**Searching among crystals that contain cadmium for a chosen formation energy**

This search runs through 9 crystals that contain cadmium, one calculation at a time, until one has a formation energy of -0.5496 eV/atom, within 0.0600 eV/atom. All calculations use PBEsol in ABINIT. The table below gives the volume per atom for each candidate, taken from earlier calculations.

```
candidate,structure,volume per atom (Å³)
Mg2Cd,antifluorite,24.728
Zn2CdTe3,I-4m2,29.936
InCdSbS,R3m,29.776
Cd2TeSe,R3m,31.145
Mg2ZnCdS4,Cm,22.203
ZnCdSiGeO6,R3,10.153
ZnIn4CdO8,F-43m,13.314
CdS,rock salt,19.671
NaLiCdSiO4,Pmm2,10.853
```

In earlier results for crystals that contain cadmium, the volume per atom and the formation energy have mostly risen together, so that a larger volume per atom meant a higher formation energy. The search follows this trend. The first candidate is ZnIn4CdO8, whose formation energy comes out at -1.5121 eV/atom. To bring the value up toward the target, we take Mg2Cd, with a larger volume per atom of 24.728 Å³. Its result is 0.0423 eV/atom. A straight line through the last two results puts the target at a volume per atom of about 20.382 Å³. Of the candidates left, CdS comes nearest (19.671 Å³), and it gives -0.5544 eV/atom. The target of -0.5496 eV/atom has now been reached closely enough, and this crystal ends the search after three runs.